Our candidates are 11 crystals that contain carbon. The goal is a Debye temperature of 723.6 K, within 20.0 K. Each calculation uses MACE-MPA-0 in MACE 0.3.16 and covers one crystal.

First, the volume per atom of every candidate. Earlier calculations give these values:

| candidate | structure | volume per atom (Å³) |
|---|---|---|
| Cd2MoC2 | Imm2 | 18.66 |
| NbCrAlC | P6_3mc | 12.99 |
| TaNbC2 | P4/nmm | 11.32 |
| NbSi3C4 | P3m1 | 11.59 |
| Ta3Nb3C5N | Pm | 12.05 |
| NaLi2C3N3O3 | Cm | 13.19 |
| CuTeCN | R3m | 23.89 |
| Zr2NbCN2 | I4mm | 12.07 |
| TaNb3C4 | P-6m2 | 13.15 |
| Si3Ge2Sn2C3 | P3m1 | 17.14 |
| TiTaNbC3 | I4mm | 10.93 |

Among crystals that contain carbon, a larger volume per atom mostly goes with a lower Debye temperature, according to earlier results. That helps us pick the next candidate.

First up is TaNbC2, with a Debye temperature of 626.3 K. Too low. The next candidate should have a smaller volume per atom. We choose TiTaNbC3, whose volume per atom is 10.93 Å³, and get 712.9 K. It meets the target within the tolerance. We have found our crystal.